The task is to find which of 14 crystals of space group Amm2 has a volume per atom of 22.7 Å³, within 0.5 Å³. We calculate the volume per atom for one candidate at a time with SevenNet-0 in SevenNet. Before starting, here is the mean atomic mass of every candidate, taken as known.

```
candidate     mean atomic mass (u)
Cd2SeSO8                        39
BaSrZn2O4                       52
FeAuSe2                        103
Ba3ZrTiSnO9                     54
Li2NbSbO6                       32
La2AuSi3Ge3                     86
Co9Cu5                          61
Hf2Al3Au3                      129
Ti2Nb3C2N3                      44
Sc3Cd2AgSn3                     92
Sn2Pb6Te5Se3                   147
Sc2SiGe                         48
ScSn2BiO6                       59
CsNaTa2O6                       61
```

We can use a trend from earlier results here. For crystals of space group Amm2, those with a higher mean atomic mass mostly also have a larger volume per atom.

1. For Sn2Pb6Te5Se3, the first crystal we try, the result is 32.9 Å³.
2. To bring the result down, we choose La2AuSi3Ge3, whose mean atomic mass of 86 u is lower. Its result is 21.9 Å³.
3. Fitting a straight line to the last two results gives a mean atomic mass of about 90 u. The best match left is Sc3Cd2AgSn3 (92 u), which comes out at 23.0 Å³.

That matches the target within the tolerance, and the search ends with this crystal.